In this part I wanted to find out at which pressure the volume per atom of HfAu2 (I4/mmm) reaches 17.6 Å³, within 0.1 Å³. To answer this I ran calculations with PBEsol in VASP. Only 0, 3, 6 and 9 GPa could be used as settings in my runs.

I began with a run at 9 GPa, which gave 17.1 Å³.

Because pressure lowers the volume per atom, and my value was too low, I tried 6 GPa next and obtained 17.3 Å³.

I had moved in the right direction but was still short of the target, so my next run was at 3 GPa, further along. The result was 17.6 Å³.

The result is within the tolerance, which ended the search after three runs.